### SiO2 (rutile): setting the minimum direct gap by means of pressure

This section describes a search for the pressure that brings the minimum direct gap of SiO2 (rutile) to 5.491 eV, within 0.030 eV. All runs use PBE in VASP 6.6.1. The set of admissible settings is restricted to 0, 3, 6, 9 and 12 GPa.

At 0 GPa, the starting point, the calculation returns 5.013 eV. With the first run placed at the limit of the range and its value below the target, the choice of direction is fixed. The workflow proceeds to 6 GPa, for which the result is 5.335 eV.

From the last two points, a linear estimate puts the target at roughly 8.9 GPa. Using 9 GPa, the nearest available setting, the calculation gives 5.489 eV. This value agrees with the target of 5.491 eV within the tolerance, so no further run is required.